Searching crystals that contain tin for a target band gap

The search is for a crystal among 10 crystals that contain tin whose band gap is 1.548 eV, within 0.100 eV. Candidates are calculated one at a time with LDA in SIESTA 5.4.2. All structures used here had first been relaxed with r2SCAN. For all candidates, the mean atomic mass is known beforehand. It is listed below.

| candidate | mean atomic mass (u) |
|---|---|
| Mg2SiSnN4 (C2) | 31.43 |
| CsTlSnCl6 (F-43m) | 74.30 |
| Ge3SnTe4 (Cm) | 105.88 |
| BaSrHfSnO6 (R-3m) | 61.81 |
| SrSnO3 (I4/mcm) | 50.87 |
| Cu2AuSn (Amm2) | 110.69 |
| RhSn (P2_13) | 110.81 |
| SiGe10Sn (Pm) | 72.76 |
| InAu9Sn2 (P-6m2) | 177.08 |
| Ba2TiSnO6 (Fm-3m) | 53.72 |

Previous results for crystals that contain tin show mean atomic mass and band gap mostly moving in opposite directions, those with a higher mean atomic mass having a smaller band gap. This guides the selection.

The first candidate is Ge3SnTe4, whose band gap comes out as 0.466 eV.

Since the value is too low, SiGe10Sn is chosen next for its lower mean atomic mass of 72.76 u. It yields 0.000 eV.

The rule of thumb fails for SiGe10Sn, whose result lies further from the target. Other things besides the mean atomic mass matter, and the search continues. To raise the value, a crystal with a lower mean atomic mass is needed. Mg2SiSnN4, with 31.43 u, gives 2.359 eV.

A linear estimate from the last two results places the target near a mean atomic mass of 45.64 u. The closest remaining candidate is SrSnO3, at 50.87 u, which yields 1.557 eV.

With this result the search is complete after four runs, and this crystal is the one sought.